### Strain along [0001] under uniaxial stress as a control on the minimum direct gap of SiO2 (P3_221)

Using PBEsol in GPAW, we searched for the strain along [0001] under uniaxial stress giving a minimum direct gap of 5.987 eV for SiO2 (P3_221), to within 0.004 eV. Structural relaxation had been done separately, with PBE. Only the settings 0, +1, +2 and +3 % were accessible to the calculations.

The search began at +3 %, with a result of 5.923 eV. Because the first run, at an extreme setting, already gave a value that was too low, the search could only move in one direction. +1 % came next and gave 5.990 eV. This met the target of 5.987 eV within the tolerance after two runs in total. Interpolated between the runs, 5.987 eV itself corresponded to about +1.09 %.